Exercise: finding a target transverse speed of sound among crystals of four elements

Using CP2K with rev-vdW-DF2, we calculate the transverse speed of sound of 12 crystals of four elements, one at a time, looking for a value of 1.807 km/s within 0.050 km/s. We already know the mean atomic mass of all the candidates. The values are listed below.

| candidate | structure | mean atomic mass (u) |
|---|---|---|
| LiCSN | R3m | 16 |
| Rb2Ge2I3Cl3 | Pmmm | 80 |
| CsRbCd2Br6 | Fm-3m | 92 |
| HfSnTe2S2 | Imma | 103 |
| ZrNbCN | P4/mmm | 53 |
| K3BaSe2Cl | P4/mmm | 64 |
| K3BaSe2Br | P4/mmm | 70 |
| Rb2Ca2BrCl5 | Cmmm | 51 |
| Ag2PbPI | P3m1 | 116 |
| SrCaAsCl | Pmmm | 60 |
| K2CuAsCl6 | Fm-3m | 43 |
| Rb2Sr2I3Cl3 | Pmmm | 83 |

In earlier results for crystals of four elements, crystals with a higher mean atomic mass have usually had a lower transverse speed of sound. The search makes use of this trend. Our first candidate, Rb2Ca2BrCl5, gives 2.294 km/s. Too high. A higher mean atomic mass should help, so K3BaSe2Cl is next, with a mean atomic mass of 64 u. It gives 2.042 km/s. A straight line through the last two results puts the target at a mean atomic mass of about 76 u. Of the remaining candidates, Rb2Ge2I3Cl3 comes nearest (80 u), and it gives 1.792 km/s. That matches the target of 1.807 km/s within the tolerance, and the search is complete after three runs.